## Searching crystals of two elements for a wanted mean nearest-neighbour distance

Using MS2 in VASP, candidates among 10 crystals of two elements are calculated one by one until one has a mean nearest-neighbour distance within 0.03 Å of 2.68 Å. The mean atomic mass of each candidate is already known:

| candidate | structure | mean atomic mass (u) |
|---|---|---|
| TaMo2 | P4/mmm | 124.3 |
| PdTe2 | CdI2 type | 120.5 |
| SnO2 | P6_3/mmc | 50.2 |
| Al2Ir | antifluorite | 82.1 |
| Ni3Ge | Cu3Au type | 62.2 |
| AlRu | CsCl type | 64.0 |
| VC | rock salt | 31.5 |
| Ta3Mo5 | Pmmm | 127.8 |
| CdAs2 | I4_122 | 87.4 |
| La2O3 | P-3m1 | 65.2 |

To choose the next candidate, use the trend seen earlier for crystals of two elements: those with a higher mean atomic mass mostly have a larger mean nearest-neighbour distance.

Starting with VC, the result is 2.07 Å.

That is too low, so a crystal with a higher mean atomic mass comes next: PdTe2, with a mean atomic mass of 120.5 u. It gives 2.69 Å.

Match found. The search is complete after two runs.